Here is the question. At which share of Ba replaced by Sr does the volume per atom of BaCl2 (P-62m) reach 24.639 Å³, within 0.200 Å³? We answer it with PBEsol calculations in Quantum ESPRESSO 7.5. There are runs at 0, 33.3, 66.7 and 100 %. Those are the only settings we can use.

We start at 66.7 %. The result is 25.639 Å³. The result is too high. We need a second point to see the trend. At 100 % we get 24.542 Å³. This is close enough to 24.639 Å³. We are done, after two runs.